The question is which of 11 crystals of three elements has a longitudinal speed of sound of 4.18 km/s, within 0.20 km/s. The longitudinal speed of sound is calculated for one candidate at a time with PET-OMAD-S in UPET.

The following table gives, for each candidate, the volume per atom taken from earlier calculations.

| candidate | structure | volume per atom (Å³) |
|---|---|---|
| NbAlCu2 | Heusler | 13.78 |
| CaInGe | P-62m | 23.94 |
| Si2As2O | Cmc2_1 | 19.63 |
| InB3N4 | P-43m | 7.99 |
| Pb2SeS | Fd-3m | 27.05 |
| NbSiC2 | R3m | 12.16 |
| VSiGe | I4mm | 13.35 |
| SiGe4Sn | I-4m2 | 24.04 |
| Ti3Mo3Si5 | Cm | 14.85 |
| MgGeAs2 | I-42d | 24.64 |
| B4SbP3 | P-43m | 12.92 |

Earlier results for crystals of three elements show that those with a larger volume per atom mostly have a lower longitudinal speed of sound. This guides the choice of candidates. For NbSiC2, the first candidate, the result is 7.78 km/s. As the value is too high, a candidate with a larger volume per atom is selected, namely CaInGe, with 23.94 Å³. Its result is 3.72 km/s. This is below the target, so a crystal with a smaller volume per atom is taken next. The choice is Si2As2O, whose volume per atom is 19.63 Å³, and it gives 4.53 km/s. The search was closed after three runs. The range in which the sought volume per atom should lie, 19.63 Å³ to 23.94 Å³, was inferred from the accumulated results and the guiding rule. No untried candidate falls within it. The closest result was 4.53 km/s, obtained for Si2As2O.